The aim is to find, among 11 crystals that contain copper, one with a Fermi velocity of 7.7 ×10⁵ m/s, within a tolerance of 0.2 ×10⁵ m/s. The calculations use HSE06 in VASP and are done one candidate at a time. All crystal structures were first relaxed with r2SCAN, and the calculations were then done on those structures. The table below gives the mean atomic mass of every candidate, which is known beforehand.

\begin{tabular}{lr}
\hline
candidate & mean atomic mass (u) \\
\hline
InCu3 (Cu3Au type) & 76.4 \\
CuPd2Ge (Heusler) & 87.3 \\
InCuPd2 (Heusler) & 97.8 \\
Ga2Cu (P4/mmm) & 67.7 \\
CuPd2Sn (Heusler) & 98.8 \\
AlCu3 (Fm-3m) & 54.4 \\
CuSi (CsCl type) & 45.8 \\
AlCuPd2 (Heusler) & 75.8 \\
CuPt (CsCl type) & 129.3 \\
Cu2Ge (antifluorite) & 66.6 \\
Cu3Ag (C2/m) & 74.6 \\
\hline
\end{tabular}

In earlier results for crystals that contain copper, the Fermi velocity was mostly lower when the mean atomic mass was higher. The next candidate is chosen with this in mind.

Starting with CuSi, we obtain 14.4 ×10⁵ m/s.

Since the result exceeds the target, the next choice is CuPd2Sn, whose mean atomic mass of 98.8 u is higher. It yields 11.9 ×10⁵ m/s.

The value is too high, which points to a higher mean atomic mass. The next choice, CuPt at 129.3 u, yields 7.8 ×10⁵ m/s.

This crystal is the one the search was for. It took three runs to find it.